For Ge (diamond), the strain along [111] under uniaxial stress giving a density of 5.332 g/cm³, within 0.008 g/cm³, is located through PBEsol calculations in Quantum ESPRESSO. The answer must come from runs at -2.4, -1.2, 0, +1.2 and +2.4 %, since these are the only settings that can be computed.

At -2.4 %, the result is 5.355 g/cm³. The current value is too high, and stretching a crystal usually lowers its density. The search therefore moves to 0 %. The result there is 5.277 g/cm³. A linear estimate from the last two runs puts the target at about -1.7 %. The run at -1.2 %, the closest setting, gives 5.317 g/cm³. Look at -2.4 % and -1.2 %. No other setting lies between them. The target of 5.332 g/cm³ falls between their results. But both results miss the tolerance. So the search ends with -1.2 % as the closest, at 5.317 g/cm³. Drawing a straight line between the two results gives about -1.7 %.

The table gives every run from the preceding steps, ordered as they were performed.

| strain (%) | density (g/cm³) |
|---|---|
| -2.4 | 5.355 |
| 0 | 5.277 |
| -1.2 | 5.317 |